The question: at which pressure does the lattice parameter c of PbSb2O6 (R-3m) reach 11.25 Å, within 0.01 Å? Calculations with PET-OMat-S in UPET answer it. Runs are available only at 0, 1.5, 3 and 4.5 GPa.

The starting point is 0 GPa. There the value is 11.29 Å.

So far the value is too high. We know that pressure usually shortens the lattice parameters. The search therefore moves to 1.5 GPa. The result is 11.25 Å.

This meets the target within the tolerance. The search took two runs.